## Finding the biaxial strain in the (001) plane that sets the minimum direct gap of GaN (rock salt)

At which biaxial strain in the (001) plane does the minimum direct gap of GaN (rock salt) reach 2.359 eV, within 0.006 eV? Calculations with PW91 in FLEUR answer this. The structures used here were relaxed with PBE before these calculations were made. Only the values -4.5, -3, -1.5 and 0 % can be sampled in the calculations.

The starting point is 0 %. It gives 2.347 eV.
Run one used the outermost setting, and the value came out too low. The remaining settings are all on one side. The search moved to -3 %. This run gave 2.403 eV.
A setting between -3 % and 0 % is next, since the target lies between their results. At -1.5 %, the value is 2.361 eV.
This value is close enough to the target. The search is complete after three runs.
The runs, interpolated, place an exact 2.359 eV at about -1.29 %.